## Finding the biaxial strain in the (0001) plane at which MoP (WC type) has the wanted volume per atom

At which biaxial strain in the (0001) plane does MoP (WC type) reach a volume per atom of 13.80 Å³, within 0.03 Å³? We settle this with PBEsol calculations done in GPAW 26.7.0. The calculations can be done at -3, -2, -1 and 0 % and at no other settings.

At 0 %, the starting point, the result is 14.16 Å³.
Our current value was too high. Physics helps here: stretching a crystal usually gives it more volume. That fixes the side of the next setting, -1 %, and the run there gave 13.97 Å³.
A straight line through the last two runs reaches the target at about -1.9 %. The nearest setting available is -2 %, and it gives 13.79 Å³.
The value is within the tolerance, and we stopped the search at this point, after three runs in total.